Calculations with r2SCAN (VASP) were run on one candidate after the other to find which of 8 crystals of space group P-4m2 that contain antimony has a minimum optical phonon frequency of 34.4 cm⁻¹, with a tolerance of 0.7 cm⁻¹.

Already available for all candidates is the mean atomic mass, as listed here.

```
candidate    mean atomic mass (u)
AlInSbP                      73.6
KIn3Sb2Te2                  110.3
AlInSbAs                     84.6
Al2GaIn3Sb6                  99.9
Al5GaSb6                     77.9
AlSbAs2                      74.6
B2SbAs                       54.6
AlInSbN                      69.4
```

Since, for crystals of space group P-4m2 that contain antimony, a higher mean atomic mass has mostly been found together with a lower minimum optical phonon frequency, this trend served as a guide for the choice.

The first candidate is AlSbAs2, with a calculated minimum optical phonon frequency of 52.3 cm⁻¹.

As the value is above the target, AlInSbAs is chosen next for its higher mean atomic mass of 84.6 u, and it gives 46.8 cm⁻¹.

Next, KIn3Sb2Te2 is chosen, since its mean atomic mass of 110.3 u lies nearest to 107.1 u, where a straight line through the last two results meets the target. It gives 17.5 cm⁻¹.

The linear estimate based on the last two results is a mean atomic mass of about 95.5 u. Of the candidates not yet calculated, Al2GaIn3Sb6 (99.9 u) lies nearest and yields 34.4 cm⁻¹.

This matches 34.4 cm⁻¹ within the tolerance, and the search ends with this crystal.